## Search over biaxial strain in the (100) plane for a prescribed volume per atom of GaCuS2 (I-42d)

Using GPAW with PBEsol, we determined which biaxial strain in the (100) plane brings the volume per atom of GaCuS2 (I-42d) to 18.855 Å³, allowing a deviation of 0.030 Å³. Runs are available at -1.2, 0, +1.2 and +2.4 % and at no other settings.

A calculation at 0 % gives a value of 18.593 Å³. The current value is too low. As stretching a crystal usually gives it more volume, the appropriate next setting is +2.4 %, and this yields 18.912 Å³.

As the target falls between the results for 0 % and +2.4 %, the next run was placed at +1.2 %. The value obtained is 18.757 Å³. The search ends without a setting inside the tolerance. The results for +1.2 % and +2.4 %, which are neighbours in the list of available settings, bracket the target of 18.855 Å³. The nearer result is that for +2.4 %, namely 18.912 Å³, and a straight line between the two would meet the target at about +2.0 %.